This entry looks for the pressure at which HfRhGe (P-62m) has a lattice parameter c of 3.8804 Å, within 0.0020 Å. The runs use PBEsol in VASP. Only 0, 2, 4, 6 and 8 GPa can be used as settings.

The first calculation is done at 0 GPa. It gives 3.8910 Å. The last result was too high. The choice of the next setting follows from the fact that pressure usually shortens the lattice parameters. That setting is 2 GPa. It yields 3.8793 Å. This lies close enough to the target of 3.8804 Å. The search stops after two runs.